# Selection by minimum direct gap among crystals of space group P-3m1

Among 9 crystals of space group P-3m1, one with a minimum direct gap of 2.805 eV, within 0.100 eV, is sought. The minimum direct gap is calculated for one candidate at a time at the HSE06 level with the unnamed code. The crystal structures had been relaxed beforehand with PBE. The mean atomic mass of each candidate, known beforehand, is listed below.

```
candidate   mean atomic mass (u)
BaSr2Hf3O9                 66.14
Pb3Te2S                   151.48
ScAl2InO6                  30.97
Rb2SnF6                    44.85
V2Ag4O7                    49.64
ScInCu2O4                  43.86
ScAlCu2O4                  32.88
Cs2NaPb3I9                136.83
ScGaCu2O4                  38.22
```

Among crystals of space group P-3m1, a smaller minimum direct gap has mostly been found together with a higher mean atomic mass in earlier work. The selection is guided accordingly.

1. The first candidate, V2Ag4O7, yields a minimum direct gap of 2.073 eV.
2. As the result is too low, ScAlCu2O4 is calculated next, its mean atomic mass of 32.88 u being lower. It yields 3.793 eV.
3. A linear estimate from the last two results puts the target near a mean atomic mass of 42.51 u. The nearest remaining candidate, ScInCu2O4, with 43.86 u, yields 2.865 eV.

This crystal is therefore the one sought, and the search was ended after three runs.